Finding the pressure that gives ZrHfCl8 (P2) the wanted density

At what pressure does the density of ZrHfCl8 (P2) come to 4.11 g/cm³, to within 0.04 g/cm³? I looked for it with vdW-DF-cx, run in SIESTA 5.4.2. Any run would have to use one of 0, 2, 4 and 8 GPa.

The first run, at 0 GPa, gives 3.55 g/cm³. Right now the value is too low. Since pressure raises the density, I moved to 2 GPa. The value there is 3.88 g/cm³. A linear estimate through the last two runs points to about 3.4 GPa. 4 GPa is the nearest setting available, and it gives 4.11 g/cm³. That is within the tolerance, so the search stops here.